Screening of crystals that contain palladium for volume per atom

The search seeks, among 12 crystals that contain palladium, one with a volume per atom of 11.11 Å³ to within 0.30 Å³, calculating each candidate in turn with PBEsol in VASP 6.6.1. The table lists the known mean atomic mass of every candidate.

| candidate | structure | mean atomic mass (u) |
|---|---|---|
| InPd2As | Pmn2_1 | 101 |
| La2AlPd2 | Fdd2 | 104 |
| LiAl2AuPd4 | R-3m | 85 |
| Mn2Co3Pd | P3m1 | 66 |
| Fe2NiPd | P3m1 | 69 |
| HfPdGe | half-Heusler | 119 |
| PdAsSe | P2_13 | 87 |
| Pd3Pt2IrSi3 | Pm | 110 |
| InCuPd2 | P4/mmm | 98 |
| Mn2CoNi4Pd | Pmmm | 64 |
| MnFeNiPd | P4mm | 69 |
| PdPt7Se8 | Pm | 131 |

Among crystals that contain palladium, a higher mean atomic mass has mostly gone with a larger volume per atom in earlier results. The choice of candidates follows this rule.

1. The first calculation, of InCuPd2, yields 14.97 Å³.
2. The value is too high. Fe2NiPd is calculated next, because its mean atomic mass of 69 u is lower. The result is 12.12 Å³.
3. To lower the result, Mn2CoNi4Pd, with a lower mean atomic mass of 64 u, is calculated next: 11.30 Å³.

This meets the target of 11.11 Å³ within the tolerance, so the crystal is the one looked for.